Locating the biaxial strain in the (11-20) plane at which LuGaO3 (P6_3/mmc) attains a given mean nearest-neighbour distance

The task is to find the biaxial strain in the (11-20) plane that brings the mean nearest-neighbour distance of LuGaO3 (P6_3/mmc) to 1.986 Å within 0.002 Å. To this end, calculations were performed with PBE in SIESTA. Runs are possible at -2.4, -1.6, -0.8 and 0 % and at no other settings.

The initial run was made at 0 % and produced 2.017 Å. It is established that stretching a crystal usually moves its atoms apart. Given that the value so far is too high, the next setting to examine is −0.8 %, and its result is 2.006 Å. A linear estimate from the last two results places the target at about −2.25 %. The run was made at −2.4 %, the closest setting available, and yielded 1.986 Å. This lies within the tolerance of the target, and the search is concluded after three runs.